**Searching nitrogen interstitials in crystals that contain carbon for a chosen defect formation energy**

The question is which of 9 nitrogen interstitials in crystals that contain carbon has a defect formation energy of 4.040 eV, within 0.050 eV. We calculate the defect formation energy one candidate at a time, with r2SCAN in VASP 6.6.1.

The following table lists the maximum shift of a host atom for each candidate, taken from earlier calculations.

```
candidate	crystal structure	defect	max. shift of a host atom (Å)
HfC	rock salt	N interstitial, cell of 55 atoms	0.59
TaMoCN	P3m1	N interstitial, cell of 33 atoms	0.47
Zr3HfCN3	R3m	N interstitial, cell of 33 atoms	0.16
LiC6	P6/mmm	N interstitial, cell of 43 atoms	0.61
Hf2TiC3	P-3m1	N interstitial, cell of 25 atoms	0.20
WMo2C3	P-6m2	N interstitial, cell of 25 atoms	0.57
TaVC2	P4/mmm	N interstitial, cell of 33 atoms	0.38
ZrNbCN	P3m1	N interstitial, cell of 37 atoms	0.23
Hf2Ti2CN3	R3m	N interstitial, cell of 33 atoms	0.26
```

For nitrogen interstitials in crystals that contain carbon, earlier results suggest that where the maximum shift of a host atom is larger, the defect formation energy is mostly higher as well. That points us toward the next candidate. First we calculate the N interstitial in Hf2TiC3 and obtain 3.324 eV. Too low. The next candidate, the N interstitial in TaVC2, has a larger maximum shift of a host atom of 0.38 Å and gives 4.010 eV. With this crystal the target of 4.040 eV is met, and the search ends after two runs.